**Adjusting the biaxial strain in the (0001) plane to reach a set band gap in MgCd2Te3 (P3m1)**

To establish the biaxial strain in the (0001) plane that gives MgCd2Te3 (P3m1) a band gap of 1.052 eV (tolerance 0.003 eV), a series of PBEsol calculations was performed with VASP 6.6.1. Runs are available at -1, 0, +1 and +2 % and at no other settings.

An initial calculation at 0 % returned 1.043 eV. The result lies below the target. To establish the trend, a second point was calculated at -1 %, giving 1.051 eV. The result is within the tolerance, and no further runs were needed. In total the search took two runs.